# Finding the share of Te replaced by Se that gives Cd5HgTe3S3 (Pm) a chosen lattice parameter c

At which share of Te replaced by Se does the lattice parameter c of Cd5HgTe3S3 (Pm) come to 10.534 Å, within 0.020 Å? We answer this with PBE calculations in Quantum ESPRESSO. The search is limited to the settings 0, 33.3, 66.7 and 100 %.

We start at 66.7 %. The result is 10.644 Å. The result exceeds the target. We need a second point to see the trend. At 100 %, the value is 10.524 Å. The result is close enough to 10.534 Å. No further run is needed. Interpolated between runs, the exact target of 10.534 Å lies near 97.2 %.